### Screening of crystals that contain indium for a given volume per atom

Among 13 crystals that contain indium, we searched for one with a volume per atom of 32.36 Å³ to within 0.60 Å³. Each candidate was calculated in turn with SevenNet-0 as implemented in SevenNet 0.13.0. Each candidate is listed below with its known mean atomic mass.

```
candidate         mean atomic mass (u)
Al2In3As5 (Cm)                      77
Al5In3O12 (P1)                      34
Ga3InP4 (P3m1)                      56
SrLaInO4 (I4mm)                     58
Sc3In2N5 (R-3m)                     43
LaMgInO4 (I4mm)                     49
In5Sb3P2 (I-4m2)                   100
InCuF4 (Cmmm)                       42
GaInO3 (R-3)                        47
NbInO4 (P2/c)                       45
InC (wurtzite)                      63
Zr2InAuO6 (Pmm2)                    59
TiInO3 (R3c)                        42
```

The search is guided by a trend seen in earlier results for crystals that contain indium. In these, a higher mean atomic mass is mostly accompanied by a larger volume per atom.

We started with Ga3InP4, which gave 22.17 Å³. With the result below the target, we turned to Al2In3As5, whose mean atomic mass of 77 u is higher. It yielded 27.01 Å³. From the last two results, a linear estimate puts the target at a mean atomic mass of roughly 100 u. Among those left, In5Sb3P2 is nearest with 100 u. It yielded 32.30 Å³. It is therefore the crystal that was looked for. The search required three runs.